## Locating a chosen volume per atom among crystals of space group P2_1/m

Among 13 crystals of space group P2_1/m, we look for one whose volume per atom comes to 27.57 Å³, allowing 1.00 Å³. The volume per atom is obtained with PBE in VASP, candidate by candidate.

The following table gives the mean atomic mass, known already, for all candidates.

| candidate | mean atomic mass (u) |
|---|---|
| YTaP2 | 82.95 |
| Cu2Mo | 74.35 |
| RbBr | 82.69 |
| Al2O3 | 20.39 |
| Cu | 63.55 |
| RbPd | 95.94 |
| Ag | 107.87 |
| Ge | 72.63 |
| BaS | 84.70 |
| Mg | 24.30 |
| NaBe4 | 11.81 |
| SnO | 67.35 |
| MgSnN | 52.34 |

Earlier results for crystals of space group P2_1/m show that those with a higher mean atomic mass mostly have a larger volume per atom. This trend guides the choice of candidates.

A first calculation, for BaS, yields a volume per atom of 40.75 Å³. With the last value too high, MgSnN is taken next, as its mean atomic mass (52.34 u) is lower. The calculation yields 15.48 Å³. According to a straight line through the two most recent results, the target corresponds to a mean atomic mass of about 67.82 u. Of the crystals not yet calculated, SnO, with 67.35 u, lies nearest, and it gives 19.16 Å³. The result lies below the target. The next candidate therefore has a higher mean atomic mass, namely YTaP2 at 82.95 u, and gives 19.53 Å³. No further candidate remains whose mean atomic mass lies between 82.95 u and 84.70 u, the range in which the results so far and the rule of the search locate a crystal with 27.57 Å³. The best approach to it was made by YTaP2, at 19.53 Å³, and the search is concluded.